### A target Fermi velocity among crystals of two elements

Which of 12 crystals of two elements has a Fermi velocity of 10.23 ×10⁵ m/s, within 0.30 ×10⁵ m/s? We calculate the Fermi velocity for one candidate at a time with RPBE in Quantum ESPRESSO 7.5. PBE was used for the relaxation that preceded these calculations. The candidates and their known mean atomic mass are as follows.

| candidate | mean atomic mass (u) |
|---|---|
| Ga2Cu (CdI2 type) | 68 |
| VN (NiAs type) | 32 |
| ZrCu (CsCl type) | 77 |
| TaW (Cmmm) | 182 |
| ZnPb (CsCl type) | 136 |
| In2Cu (CdI2 type) | 98 |
| Pt2Si (I4/mmm) | 139 |
| VN (wurtzite) | 32 |
| ZrCu (Cmcm) | 77 |
| HfN (rock salt) | 96 |
| FeSe (NiAs type) | 67 |
| NbC (rock salt) | 52 |

A guide for crystals of two elements: when the mean atomic mass is higher, the Fermi velocity is mostly higher. Earlier results show this. First comes ZnPb, with a result of 12.06 ×10⁵ m/s. Since the value is too high, the next candidate has a lower mean atomic mass. That is In2Cu, with 98 u. Its result is 10.99 ×10⁵ m/s. A straight line through the last two results puts the target at a mean atomic mass of about 71 u. The closest remaining candidate is Ga2Cu, at 68 u. It gives 10.51 ×10⁵ m/s. The target was 10.23 ×10⁵ m/s, and this crystal meets it. We stop after three runs.